## Strain along [001] under uniaxial stress as a control on the uniaxial stress of Ga2O3 (C2/m)

At which strain along [001] under uniaxial stress does the uniaxial stress of Ga2O3 (C2/m) reach 2.400 GPa, within 0.200 GPa? We answer this with CHGNet 0.3.0 calculations in the chgnet package. The choice of settings is limited to -1.5, -0.75, +0.75 and +1.5 %.

A first run at +0.75 % returns 1.153 GPa. The value so far is too low. Since more stretching needs more tensile stress, the next run uses +1.5 %. It gives 2.271 GPa. This falls within the tolerance. The search is complete after two runs.